Which pressure gives MoTe2 (2H-MoS2 type) the density we want

Goal: find the pressure at which the density of MoTe2 (2H-MoS2 type) is 8.0 g/cm³, give or take 0.1 g/cm³. The calculations are done with PBE+D3(BJ) in the unnamed code. Only a fixed set of settings is available for runs, namely 0, 4.5, 7.5 and 10 GPa.

The first run, at 4.5 GPa, gives 8.7 g/cm³. The value so far is too high. Since pressure raises the density, the next setting to try is 0 GPa, and it gives 8.0 g/cm³. This is close enough to the target of 8.0 g/cm³, which ends the search after two runs.